# Screening crystals that contain bismuth by maximum zone-centre phonon frequency without LO shift

Among 13 crystals that contain bismuth, the aim was to find one whose maximum zone-centre phonon frequency without LO shift is 779 cm⁻¹, give or take 20 cm⁻¹. Each candidate was calculated in turn with PBEsol, using VASP 6.6.1. The candidates' bulk moduli, from calculations done earlier, are set out in this table:

```
candidate           bulk modulus (GPa)
ScAlBi2O6 (P-6m2)                  156
Mg3BiH3 (Pm-3m)                     37
CuAgBi2O4 (P-6m2)                  103
GaBi (zinc blende)                  42
Bi3Sb (Pm)                          40
Rb2AgBiCl6 (Fm-3m)                  30
CaBiAsO6 (P312)                    102
RbBiS2 (R-3m)                       42
Na3Bi (Fm-3m)                       20
NiPdBi2 (P-3m1)                    106
BiSb3Te4Se2 (Cm)                    34
LiCu4BiO4 (C2)                      64
Sr2CaBi2 (P-3m1)                    30
```

For crystals that contain bismuth, previous results suggest that where the bulk modulus is higher, the maximum zone-centre phonon frequency without LO shift is mostly higher too. I let that guide the search.

The search began with LiCu4BiO4, giving 609 cm⁻¹. Too low, so I moved to a crystal with a higher bulk modulus, namely CuAgBi2O4 (103 GPa), which gave 669 cm⁻¹. Since the result is below the target, I picked NiPdBi2, whose bulk modulus is higher, at 106 GPa. It came out at 204 cm⁻¹. The value for NiPdBi2 moved away from the target rather than towards it, a sign that the bulk modulus alone doesn't decide things. With the result too low, I turned to ScAlBi2O6, which has a higher bulk modulus (156 GPa), and obtained 792 cm⁻¹. This crystal fits the target, so no further candidates needed checking.